At which strain along [010] under uniaxial stress does the transverse strain of In2Ag5Au (C222) reach 0.4 %, within 0.1 %? We answer this with PBEsol calculations in Quantum ESPRESSO. Runs can be performed at -1.6, -0.8, +0.8 and +1.6 %, but not at any intermediate setting.

Our first run is at +1.6 % and gives -0.6 %.
The value we have is too low, and a crystal that is stretched in one direction usually shrinks across it. This places the next run at -0.8 %, which returns 0.3 %.
That result meets the target of 0.4 % within the tolerance, and we stop after two runs.